The search seeks, among 17 crystals that contain germanium, one with a formation energy of -1.9613 eV/atom to within 0.0900 eV/atom, calculating each candidate in turn with MS2 in VASP. Earlier calculations give the following volumes per atom for the candidates.

| candidate | structure | volume per atom (Å³) |
|---|---|---|
| Ge4Te3S | Pm-3m | 24.3 |
| Ge5Sn2C | P3m1 | 22.5 |
| MgGeN2 | P3m1 | 12.0 |
| Si3Ge5 | P3m1 | 21.8 |
| TaGe | rock salt | 17.4 |
| Si4Ge4SnC | R3m | 20.4 |
| PdPtGe | P-62m | 15.0 |
| CoSiGe | half-Heusler | 13.4 |
| Li2MoGeO6 | R-3 | 9.5 |
| CaGeSn2O6 | P4/mmm | 12.9 |
| GeSe | rock salt | 21.7 |
| SiGe2SnO8 | C2/m | 9.7 |
| Ge5Pb3 | Pm | 28.0 |
| SiGe | NiAs type | 17.6 |
| Ca3GeAs | Pm-3m | 32.8 |
| Ge5Sn2Pb | P3m1 | 27.7 |
| Si5GeSnC5 | R3 | 12.6 |

Earlier results for crystals that contain germanium show that those with a larger volume per atom mostly have a higher formation energy, which guides the choice of candidates.

Starting with TaGe, the result is 0.0970 eV/atom.

To lower the result, Li2MoGeO6, with a smaller volume per atom of 9.5 Å³, is calculated next: -2.0114 eV/atom.

This meets the target of -1.9613 eV/atom within the tolerance, so the crystal is the one looked for.